Which of 9 crystals that contain molybdenum has a volume per atom of 20.3 Å³, within 0.1 Å³? To find out, we calculate the volume per atom with PBE+D3(BJ) in VASP, one candidate at a time. To guide the search, we can use the mean atomic mass of each candidate, which is already known and given in the table.

\begin{tabular}{lr}
\hline
candidate & mean atomic mass (u) \\
\hline
MoS2 (CdI2 type) & 53.36 \\
WMoTeSe3 (P3m1) & 107.38 \\
WMoTe3S (Cm) & 115.77 \\
ReWMoS6 (Cm) & 73.15 \\
Mo4Te3Se2S3 (P3m1) & 85.06 \\
Ti3WMo2Se12 (P-62m) & 81.50 \\
TaMoSe2S2 (Cm) & 83.16 \\
TaMoSe2S2 (P-6m2) & 83.16 \\
TaMoAs2Cl2 (Cm) & 82.94 \\
\hline
\end{tabular}

Earlier results for crystals that contain molybdenum show that those with a higher mean atomic mass mostly have a larger volume per atom. We used this to guide our choice of candidates.

1. We start with TaMoAs2Cl2. Its volume per atom is 18.5 Å³.
2. Since we are below the target, we look for a higher mean atomic mass. For WMoTeSe3 it is 107.38 u, and the result is 20.8 Å³.
3. Since we are above the target, we look for a lower mean atomic mass. For Mo4Te3Se2S3 it is 85.06 u, and the result is 20.3 Å³.

So this is the crystal that was sought, and the search ends at this point.